Using the unnamed code with PBEsol, we calculate the band gap of 13 films that contain cadmium, one at a time, until one reaches 2.12 eV within 0.10 eV.

The table below lists the mean nearest-neighbour distance for every candidate, taken from earlier calculations.

| candidate | crystal structure | film | mean nearest-neighbour distance (Å) |
|---|---|---|---|
| Be3CdSeS3(11-20) | R3m | 7.2 Å | 2.13 |
| MgCd3Te4(11-20) | R3m | 4.6 Å | 2.73 |
| CdSn4Se5(100) | I4/m | 9.3 Å | 2.76 |
| CdHgTeSe(11-20) | R3m | 4.5 Å | 2.62 |
| MgZnCd2S4(11-20) | P3m1 | 6.0 Å | 2.38 |
| Zn2Cd3Se2S3(11-20) | R3m | 8.1 Å | 2.39 |
| CdSO4(100) | Pmn2_1 | 9.8 Å | 1.61 |
| CdPbSeS(11-20) | R3m | 10.4 Å | 2.60 |
| ThCd2(11-20) | P6/mmm | 7.5 Å | 3.05 |
| HfCd(110) | P4/nmm | 6.4 Å | 2.99 |
| Mg2Zn2CdS5(11-20) | R3m | 3.9 Å | 2.30 |
| Mg2Zn3CdO6(10-10) | P31m | 9.9 Å | 1.94 |
| MgCdSeS(11-20) | P3m1 | 6.3 Å | 2.45 |

Since earlier results for films that contain cadmium mostly pair a larger mean nearest-neighbour distance with a smaller band gap, we choose candidates accordingly. CdSn4Se5(100) comes first, and its band gap is 0.40 eV. Since the value falls short, we try Be3CdSeS3(11-20), whose mean nearest-neighbour distance is smaller at 2.13 Å. It gives 2.26 eV. By a linear estimate the target lies at a mean nearest-neighbour distance of about 2.18 Å. Mg2Zn2CdS5(11-20) (2.30 Å) is the nearest candidate left and gives 2.57 eV. For Mg2Zn2CdS5(11-20), the value went the wrong way despite its mean nearest-neighbour distance, which shows that other factors matter too. The search goes on. To bring the value down, the search moves to a larger mean nearest-neighbour distance and takes MgCdSeS(11-20) (2.45 Å), which gives 2.41 eV. Drawing a straight line through the latest two results gives a mean nearest-neighbour distance of about 2.72 Å. We calculate MgCd3Te4(11-20) (2.73 Å) and obtain 2.18 eV. The search ends here, since this crystal is the one that matches 2.12 eV.